# Screening crystals of space group Pmmm for a prescribed density of states near the Fermi level

Among 11 crystals of space group Pmmm, one is to be found whose density of states near the Fermi level equals 0.904 states/eV per atom within a tolerance of 0.030 states/eV per atom. The candidates are calculated one after another, with LDA in CP2K. The crystal structures had been relaxed with PBEsol before these calculations were made.

For all candidates, the mean atomic mass is known in advance. The values are as follows.

<table>
<tr><th>candidate</th><th>mean atomic mass (u)</th></tr>
<tr><td>Ti4CN3</td><td>31</td></tr>
<tr><td>Co3Ag</td><td>71</td></tr>
<tr><td>Ti3Al5</td><td>35</td></tr>
<tr><td>Fe7Ni</td><td>56</td></tr>
<tr><td>Ti2HgSn</td><td>104</td></tr>
<tr><td>ZnPbB4</td><td>53</td></tr>
<tr><td>Al4CoNi2Cu</td><td>43</td></tr>
<tr><td>ZnSnB4</td><td>38</td></tr>
<tr><td>ZnInB4</td><td>37</td></tr>
<tr><td>FeCo3</td><td>58</td></tr>
<tr><td>ScVH2</td><td>24</td></tr>
</table>

The selection is guided by earlier results for crystals of space group Pmmm, in which a higher mean atomic mass mostly accompanies a higher density of states near the Fermi level.

1. A first calculation is made for ZnSnB4, giving 0.225 states/eV per atom.
2. Since the result falls short of the target, the next candidate should have a higher mean atomic mass. Co3Ag is chosen (71 u), and 1.091 states/eV per atom is obtained.
3. If the last two results are joined by a straight line, the target corresponds to a mean atomic mass of roughly 64 u. Among those not yet calculated, FeCo3 (58 u) is nearest, and the result is 0.946 states/eV per atom.
4. A straight-line estimate gives a mean atomic mass of approximately 54 u for the target. Of the candidates left, ZnPbB4 lies nearest, at 53 u, and a value of 0.251 states/eV per atom is found.
5. A straight line through the last two results puts the target at a mean atomic mass of about 58 u. Of the remaining candidates, Fe7Ni comes nearest (56 u), and it gives 0.922 states/eV per atom.

This crystal is therefore the one sought, and the search is ended.